# Pressure as a control on the minimum direct gap of BaSrO2 (P4/mmm)

The task is to find the pressure at which BaSrO2 (P4/mmm) has a minimum direct gap of 2.10 eV, to within 0.02 eV. The calculations use PBE in FLEUR. All structures had been relaxed beforehand with PBEsol. The choice of settings is limited to 0, 3, 6 and 12 GPa.

At 12 GPa, the first calculation yields 1.78 eV. The first result, taken at an end of the range, was too low. This leaves only one direction open. Running with 3 GPa gives 2.11 eV. This meets the target of 2.10 eV within the tolerance, and the search stops. Interpolated between the runs, 2.10 eV corresponds to about 3.27 GPa.